Sought is the biaxial strain in the (0001) plane at which Cs4CdNi3F12 (R-3m) has a band gap of 2.93 eV, within 0.01 eV. Calculations with r2SCAN in VASP are used. Runs are restricted to 0, +1.2, +2.4 and +3.6 %, and no other settings can be used.

At +2.4 %, a value of 2.88 eV is obtained.
This is too low, and the direction is not yet known, so a second run is made at 0 %. It gives 2.98 eV.
The linear estimate based on the last two runs is +1.2 %. Taking the nearest available setting, +1.2 %, yields 2.93 eV.
This result lies within the tolerance of the target value, so no further runs were made.

The table below gives every run described above, in the sequence in which the runs were carried out.

\begin{tabular}{lr}
\hline
strain (\%) & band gap (eV) \\
\hline
2.4 & 2.88 \\
0 & 2.98 \\
1.2 & 2.93 \\
\hline
\end{tabular}